The task is to find which of 9 crystals of space group I-4m2 has a longitudinal speed of sound of 6.480 km/s, to within 0.100 km/s. Calculations with r2SCAN in VASP give the longitudinal speed of sound of one candidate at a time. Previous calculations fix the mean nearest-neighbour distance of every candidate. The table below gathers these results.

| candidate | mean nearest-neighbour distance (Å) |
|---|---|
| LaNbSiGeO8 | 1.7888 |
| AlGa2P3 | 2.3621 |
| AlGa2N3 | 1.9209 |
| ZrSiGeSnO8 | 1.7597 |
| Al4GaAs3N2 | 2.2138 |
| AlGa2Sb3 | 2.6629 |
| AlGa2As3 | 2.4552 |
| AlIn2N3 | 2.0389 |
| AlIn4Sb5 | 2.7937 |

For crystals of space group I-4m2, earlier results link a larger mean nearest-neighbour distance to a lower longitudinal speed of sound in most cases, and the search relies on this link.

1. A calculation for AlGa2Sb3, the first candidate, yields 4.438 km/s.
2. To raise the result, the next candidate is AlIn2N3, whose mean nearest-neighbour distance of 2.0389 Å is smaller. It gives 6.545 km/s.

With this result, the search has found the crystal it looks for.